I search for the strain along [100] under uniaxial stress that gives MgCd3Se4 (Amm2) a mean nearest-neighbour distance of 2.6464 Å, within 0.0006 Å. The runs use PBE in VASP. The available runs cover -3, -1.5, 0, +1.5 and +3 %, with nothing in between.

My first run is at 0 %. It gives 2.6416 Å. So far the value comes out too low. I choose +1.5 % next because stretching a crystal usually moves its atoms apart, and it gives 2.6448 Å. The step helps but falls short, so +3 % is next. It gives 2.6466 Å. This lies within the tolerance, so I stop the search. Interpolating between the runs, exactly 2.6464 Å would come at about +2.83 %.